Which of 12 crystals that contain lanthanum has a Debye temperature of 210 K, within 10 K? We answer this one candidate at a time. Each calculation uses SevenNet-l3i5 in SevenNet. The mean nearest-neighbour distance of every candidate is known from earlier calculations. It is shown below.

| candidate | structure | mean nearest-neighbour distance (Å) |
|---|---|---|
| LaYHf2O7 | Imma | 2.141 |
| LaSbO4 | Cmc2_1 | 2.060 |
| La3YO | Pm-3m | 2.817 |
| CaLaAlO4 | I4mm | 2.066 |
| LaScNb2O8 | C2 | 1.977 |
| La2LuScO6 | P-6m2 | 2.184 |
| LaLuMgGe2 | Cmmm | 2.813 |
| CaLaRu2O6 | Fm-3m | 2.145 |
| LaLuAl2O6 | P4/mmm | 2.022 |
| CaLaPd4As4 | C2/m | 2.689 |
| La2SeSO2 | Cmc2_1 | 2.350 |
| LaFeSO2 | P4/mmm | 2.239 |

Among crystals that contain lanthanum, a larger mean nearest-neighbour distance mostly goes with a lower Debye temperature. Earlier results show this. We use it to pick the next candidate.

We start with La2LuScO6. The result is 400 K.

Too high. The next candidate needs a larger mean nearest-neighbour distance. We take CaLaPd4As4, at 2.689 Å. The result is 157 K.

The result lies below the target. So we move to a smaller mean nearest-neighbour distance. La2SeSO2, with 2.350 Å, gives 296 K.

Conclusion: the search finds no crystal. The target is 210 K. By the results and the search rule, this requires a mean nearest-neighbour distance between 2.350 Å and 2.689 Å. No untried candidate has a mean nearest-neighbour distance in that range. CaLaPd4As4 came closest, with 157 K.